**Locating a target width of the top valence band among crystals that contain carbon**

For a set of 8 crystals that contain carbon, a candidate with a width of the top valence band of 5.94 eV, within 0.10 eV, was sought. The calculations were performed with the unnamed code and PBEsol, one candidate at a time.

Values of the volume per atom are available from earlier calculations for all candidates and are collected in the following table.

| candidate | structure | volume per atom (Å³) |
|---|---|---|
| SiC | wurtzite | 10.3 |
| LiC | Immm | 11.4 |
| SiC | zinc blende | 10.3 |
| SiC | Pm-3n | 12.6 |
| Be2C | Fm-3m | 6.7 |
| Al3BC | P6_3/mmc | 12.1 |
| SiC | P6_3mc | 10.3 |
| SiC | Pnma | 11.8 |

Candidates were selected with the help of earlier results for crystals that contain carbon, which show that a larger volume per atom mostly coincides with a smaller width of the top valence band.

For SiC (wurtzite), the first candidate, the width of the top valence band was calculated as 3.93 eV.

As the value was too low, Be2C was taken next because of its smaller volume per atom of 6.7 Å³. A value of 5.96 eV was obtained.

Since this result lies within the tolerance, the search was concluded with this crystal.